Selecting a crystal with a prescribed minimum direct gap from crystals of space group P3m1

To find a minimum direct gap of 1.586 eV within 0.080 eV among 9 crystals of space group P3m1, the candidates are calculated one by one with rSCAN in VASP 6.6.1. All calculations start from structures relaxed beforehand with PBEsol. For all candidates, the mean atomic mass is already available, as listed below.

```
candidate  mean atomic mass (u)
Al2GaN3                      28
Cu2ICl                       72
Al2InAsP2                    51
Al3AsP2                      36
ScIn3N4                      56
AlGa2P3                      43
AlIn3P4                      62
InBN2                        38
Cd2SeS                       84
```

Among crystals of space group P3m1, a higher mean atomic mass mostly goes with a smaller value of minimum direct gap, according to earlier results. The search makes use of this.

The search starts with Cu2ICl, whose minimum direct gap comes out as 0.922 eV. Too low a value calls for a lower mean atomic mass, so ScIn3N4 (56 u) follows. It gives 0.947 eV. This result is too low, so the next candidate has a lower mean atomic mass: AlGa2P3, with 43 u. It gives 2.399 eV. A linear estimate from the last two results puts the target near a mean atomic mass of 50 u. The nearest remaining candidate is Al2InAsP2 (51 u), which yields 1.617 eV. This is the crystal that was looked for, and the search ends.